Crystals that contain gallium: crystal with a given band gap

Of 16 crystals that contain gallium, one with a band gap of 0.70 eV, within 0.08 eV, is sought. Each candidate is calculated in turn with LDA in ABINIT 10.8.3. Structures: relaxed with r2SCAN before these calculations. Candidates and their known mean atomic mass:

| candidate | structure | mean atomic mass (u) |
|---|---|---|
| RbHf2GaO6 | P4/mmm | 61 |
| Ga5Sb3P2 | Imm2 | 78 |
| GaCu2BiO4 | P-3m1 | 59 |
| GaN | wurtzite | 42 |
| Ga3InN4 | Cm | 48 |
| AlGaIn2AsN3 | P3m1 | 55 |
| ScGa2BN4 | P3m1 | 31 |
| Ga2CuAsS2 | I-4m2 | 57 |
| Ga2InSbAs2 | Imm2 | 88 |
| Ga2InN3 | P6_3mc | 49 |
| GaInN2 | Cm | 53 |
| Nb2GaInO8 | P2 | 42 |
| TiGaAu | half-Heusler | 105 |
| Li2GaBiO4 | P-3m1 | 45 |
| Ga2In2AsN3 | P3m1 | 61 |
| Ga2InSbAsP | Pmm2 | 80 |

Trend for crystals that contain gallium from earlier results: higher mean atomic mass, mostly smaller band gap. The candidates are chosen accordingly. Starting with Ga2CuAsS2, the band gap comes out as 0.00 eV. Since the last result is too low, the next candidate has a lower mean atomic mass: GaN, at 42 u, giving 1.94 eV. Estimate (straight line, last two results): mean atomic mass of 52 u. Remaining candidate closest to it: GaInN2, 53 u. Result: 0.50 eV. The last two results, joined by a straight line, place the target near a mean atomic mass of 51 u. Ga2InN3, with 49 u, comes nearest and gives 0.63 eV. The target is 0.70 eV, and this crystal meets it. Total: four runs.